Finding a crystal with a chosen transverse speed of sound among crystals of space group P4/mmm

We look for a crystal with a transverse speed of sound of 2.94 km/s, give or take 0.08 km/s, among 12 crystals of space group P4/mmm. The calculations use SevenNet-0 in SevenNet and are done for one candidate at a time.

Before the search, we gather the mean nearest-neighbour distance of each candidate from earlier calculations into a table.

\begin{tabular}{lr}
\hline
candidate & mean nearest-neighbour distance (Å) \\
\hline
KYHf2O6 & 2.204 \\
Mg2ZrTiO6 & 2.088 \\
CoPt & 2.667 \\
BaSrNb2O6 & 2.229 \\
Sr2RuPbO6 & 2.199 \\
Al2CuIr & 2.615 \\
Sr2ScTaO6 & 2.152 \\
Zr2Hf2C & 2.476 \\
ScAlN2 & 2.157 \\
Al2PdRu & 2.603 \\
TaCo2Rh & 2.634 \\
SrCaTa2O6 & 2.183 \\
\hline
\end{tabular}

Earlier calculations on crystals of space group P4/mmm show that the transverse speed of sound mostly decreases as the mean nearest-neighbour distance increases. This rule, which we apply only to crystals of space group P4/mmm, guides the choice. We start with Sr2RuPbO6. The calculation gives 2.70 km/s. Since the value is too low, we look for a smaller mean nearest-neighbour distance. ScAlN2, at 2.157 Å, gives 5.89 km/s. The result is above the target. The next candidate should have a larger mean nearest-neighbour distance, so we take SrCaTa2O6 (2.183 Å) and obtain 2.84 km/s. Let us take stock. The rule behind the search, applied to the results we have, says the wanted crystal should have a mean nearest-neighbour distance from 2.157 Å to 2.183 Å. Checking the untried candidates shows that none has a value there. The search therefore finishes without a match, and the closest result is still SrCaTa2O6's, at 2.84 km/s.